Calculations with SevenNet-l3i5 in SevenNet are used to answer one question: at which biaxial strain in the (111) plane does FeSi (P2_13) reach an in-plane stress of 3.46 GPa, within 0.60 GPa? The available settings are limited to -2, -1, +1 and +2 %. Other settings cannot be computed.

The first run, at -2 %, gives -7.01 GPa. Here the result is too low. Since more stretching needs more tensile stress, we can tell where to look rather than guess. The next run uses -1 %, and it yields -3.36 GPa. A straight line through the last two runs reaches the target at about +0.9 %. The nearest available setting is +1 %, which gives 3.12 GPa. That is close enough to 3.46 GPa, and we can stop here.